This report tracks a search among 11 crystals of the WC type for a lattice parameter c of 3.537 Å within 0.070 Å, using PET-OMAD-S in UPET 0.3.1, one candidate per run.

The mean atomic mass of each candidate is already known:

```
candidate  mean atomic mass (u)
IrMo                      144.1
PbBi                      208.1
LiPd                       56.7
MoB                        53.4
YN                         51.5
MoN                        55.0
MoGe                       84.3
CdPt                      153.7
WC                         97.9
CuIr                      127.9
WSi                       106.0
```

Earlier results for crystals of the WC type show that those with a higher mean atomic mass mostly have a larger lattice parameter c. This guides the choice.

1. We start with PbBi. Its lattice parameter c comes out as 5.731 Å.
2. Since the value is too high, we pick MoGe, whose mean atomic mass is lower at 84.3 u. The result is 3.547 Å.

This crystal is therefore the one looked for. Search complete after two runs.